Using PBE in VASP, we determine at which biaxial strain in the (0001) plane the volume per atom of MgZn2CdO4 (P3m1) comes to 13.431 Å³, within 0.020 Å³. The data set covers the settings 0, +0.75, +1.5 and +2.25 % and no others.

The search starts at +2.25 %, and the value there is 13.728 Å³. The value so far is too high. Since stretching a crystal usually gives it more volume, the next setting to try is +0.75 %, which gives 13.530 Å³. From the last two runs, a linear estimate places the target at roughly 0.00 %. The next run is at 0 %, the closest available setting, and yields 13.421 Å³. The value is within the tolerance, which completes the search after three runs.